To find the biaxial strain in the (100) plane that gives Sb2S3 (Pnma) a mean nearest-neighbour distance of 2.5385 Å within 0.0006 Å, I ran MACE-MPA-0+D3(BJ) calculations in MACE. The setup allows runs at -1.5, -0.75, 0, +0.75 and +1.5 % and at no other settings.

Starting at 0 % gives 2.5419 Å.

The value lies above the target. To learn which way to go, a second run was made at +0.75 %, giving 2.5388 Å. This lies within the tolerance of the target, which ends the search.